The question is at which biaxial strain in the (10-10) plane the mean nearest-neighbour distance of MoSiC2 (R3m) reaches 1.9220 Å, within 0.0020 Å. I answered it with PET-MAD-S 1.6 calculations in UPET. We can run the calculations at -2.4, -1.2, 0, +1.2 and +2.4 % and at no other setting.

At -2.4 %, the first calculation gives 1.8964 Å. So far the value is too low. The next setting follows from the fact that stretching a crystal usually moves its atoms apart, which points to 0 %. Its result is 1.9220 Å. With this result inside the tolerance, the search is complete after two runs.